**Pressure as a means to set the lattice parameter a of Cu2Se (Pn-3m)**

Using SIESTA 5.4.2 with PBEsol+D3, we search for the pressure that brings the lattice parameter a of Cu2Se (Pn-3m) to 5.038 Å within 0.006 Å. The accessible settings are restricted to 0, 1.5, 3 and 4.5 GPa.

A first calculation at 0 GPa yields 5.121 Å. With the value too high, the next step follows from physics: pressure usually shortens the lattice parameters. Hence 3 GPa, giving 5.057 Å. Linear estimation puts the target at about 3.9 GPa. The nearest setting available is 4.5 GPa, giving 5.026 Å. The neighbouring settings 3 GPa and 4.5 GPa bracket the target of 5.038 Å, but neither result is within tolerance. The closest is 4.5 GPa, with 5.026 Å. Linear interpolation between the two reaches the target at about 3.9 GPa.